### Searching among crystals that contain silver for a chosen Fermi velocity

Here the search runs over 13 crystals that contain silver: the aim is a Fermi velocity of 6.3 ×10⁵ m/s, within 0.4 ×10⁵ m/s, and each candidate is calculated on its own with PBE in GPAW. The crystal structures had already been relaxed with PBEsol before these calculations were made. What we do know beforehand is the mean atomic mass of every candidate, as follows.

| candidate | mean atomic mass (u) |
|---|---|
| NiAgPBr (R3m) | 69 |
| AgAu (WC type) | 152 |
| InAg3 (Cu3Au type) | 110 |
| AgInTe2 (R3m) | 119 |
| AgSe (zinc blende) | 93 |
| TiAgPdSi (F-43m) | 73 |
| AlCoAg2 (P3m1) | 75 |
| CoCuAg2 (P4mm) | 85 |
| AgW (Cmme) | 146 |
| In2AgN (P4/mmm) | 88 |
| TiCo2Ag (P4/mmm) | 68 |
| Co2AgIr (P4/mmm) | 104 |
| AgIrRu2 (C2/m) | 126 |

The choice is guided by what earlier results show for crystals that contain silver: those with a higher mean atomic mass mostly also have a higher Fermi velocity. Beginning with NiAgPBr, we obtain a Fermi velocity of 2.7 ×10⁵ m/s. Since the value is below the target, a crystal with a higher mean atomic mass comes next. AgSe, whose mean atomic mass is 93 u, yields 5.2 ×10⁵ m/s. Joining the last two results with a straight line gives a mean atomic mass of about 104 u for the target, and among the remaining crystals Co2AgIr (104 u) lies nearest. Its result is 3.4 ×10⁵ m/s. The result for Co2AgIr is further from the target than before, against the rule of thumb, which means the mean atomic mass does not tell the whole story. The search goes on regardless. To bring the value up, the next choice has a higher mean atomic mass: AgInTe2, at 119 u, giving 6.1 ×10⁵ m/s. With that result, the search has found its crystal, after four runs.